Setting the in-plane stress of Co2RhRu (P3m1) by adjusting the biaxial strain in the (0001) plane

At which biaxial strain in the (0001) plane does the in-plane stress of Co2RhRu (P3m1) reach 7.651 GPa, within 0.800 GPa? Calculations with PBEsol in GPAW answer this. Keep in mind that the crystal can be computed at -1.5, -0.75, +0.75 and +1.5 % only.

The search begins with a run at -1.5 %, which gives -9.006 GPa.

The value so far is too low. Since more stretching needs more tensile stress, the next setting to try is +0.75 %, which gives 3.909 GPa.

A linear estimate based on the last two runs gives about +1.40 %. Running at the nearest setting, +1.5 %, yields 7.441 GPa.

The search is therefore complete after three runs, with the result within the tolerance.